For TiNbMo4 (P2/m), we are looking for the pressure that gives a mean nearest-neighbour distance of 2.6738 Å within 0.0010 Å. Each run is a PET-OMAD-S calculation in UPET. Only 0, 1.5, 3 and 6 GPa are open to us as settings for the runs.

At 1.5 GPa, the starting point, the result is 2.6792 Å.

Our current value is too high, and pressure usually brings the atoms closer together. That tells us which side to search, so the next setting was 3 GPa, giving 2.6734 Å.

That is within the tolerance, so the search ends here after two runs.

For exactly 2.6738 Å, interpolation between the runs gives a setting of about 2.90 GPa.